The question here is which of 13 films that contain germanium has a work function of 4.441 eV, to within 0.030 eV. I calculated the work function of the candidates one after another with PBE, using VASP. From earlier calculations, I compiled the mean nearest-neighbour distance of all candidates, as listed below.

| candidate | crystal structure | film | mean nearest-neighbour distance (Å) |
|---|---|---|---|
| PdGe(010) | Pnma | 3.6 Å | 2.546 |
| Pd2SiGe(010) | Pmc2_1 | 12.6 Å | 2.465 |
| Ni3SiGe2(100) | – | 8 Å, Si at the surface | 2.333 |
| Ni2Ge(100) | Pnma | 7.7 Å | 2.375 |
| W2Si3Ge(001) | Imma | 8.0 Å | 2.556 |
| NbIrGe(001) | Pnma | 3.7 Å | 2.571 |
| HfTiGe2(010) | Amm2 | 7.6 Å | 2.687 |
| Ge4F(0001) | – | 13 Å, H-capped, F at the surface | 2.195 |
| LuAuGe(11-20) | P6_3mc | 8.9 Å | 2.680 |
| TiSiGe(001) | C2/c | 6.5 Å | 2.568 |
| Ti3NiPt2Ge3(100) | I-4m2 | 8.3 Å | 2.471 |
| GePb(110) | zinc blende | 11.4 Å | 2.785 |
| Al4Ni3Ge2(001) | – | 12 Å, Ge at the surface | 2.562 |

Among films that contain germanium, a larger mean nearest-neighbour distance has in earlier calculations mostly gone together with a smaller work function, and I relied on this to choose the next candidate.

I started the search with PdGe(010), whose work function came out as 4.736 eV. With the result too high, I selected NbIrGe(001), which has a larger mean nearest-neighbour distance of 2.571 Å. It yielded 4.204 eV. With the result too low, I selected W2Si3Ge(001), which has a smaller mean nearest-neighbour distance of 2.556 Å. It yielded 4.389 eV. The search did not yield a crystal with the target value of 4.441 eV. From the trend in my results and the rule I followed, the mean nearest-neighbour distance of such a crystal should lie between 2.546 Å and 2.556 Å, but no candidate that I have not yet computed falls there. The closest was W2Si3Ge(001), with 4.389 eV.